### Which of the crystals that contain selenium has the band gap I was after

The question is which of 8 crystals that contain selenium has a band gap of 2.371 eV, within 0.040 eV. I calculated the band gap one candidate at a time with RS-DDH in VASP. Before these calculations, the geometries had already been relaxed with PBEsol.

I started from the mean atomic mass, which is known for all candidates:

| candidate | structure | mean atomic mass (u) |
|---|---|---|
| MgGa2TeSe3 | P1 | 75.5 |
| Mg4CdSe3S2 | I-4m2 | 51.1 |
| Zn4CdSe3S2 | I-4m2 | 67.5 |
| Li2Ga2TeSe3 | C2 | 64.7 |
| MgGa2Te2Se2 | C2 | 82.4 |
| MgGa2Se4 | I-4 | 68.5 |
| Be4CdSe3S2 | I-4m2 | 44.9 |
| MgGa2Te3Se | P1 | 89.4 |

I chose the next candidate using a trend from earlier results: for crystals that contain selenium, a higher mean atomic mass mostly means a smaller band gap.

The first candidate is Zn4CdSe3S2, and its band gap comes out as 2.489 eV. With the value too high, the next candidate is MgGa2Se4, with a higher mean atomic mass (68.5 u). It yields 3.082 eV. That result for MgGa2Se4 goes against the trend, so the mean atomic mass alone doesn't decide it. I continued from this point. With the value too high, the next candidate is MgGa2Te3Se, with a higher mean atomic mass (89.4 u). It yields 2.309 eV. A straight line through the last two results puts the target at a mean atomic mass of about 87.7 u. Of the candidates left, MgGa2Te2Se2 comes nearest with 82.4 u, and it gives 2.377 eV. That matches 2.371 eV, so this is the crystal I was after, found in four runs.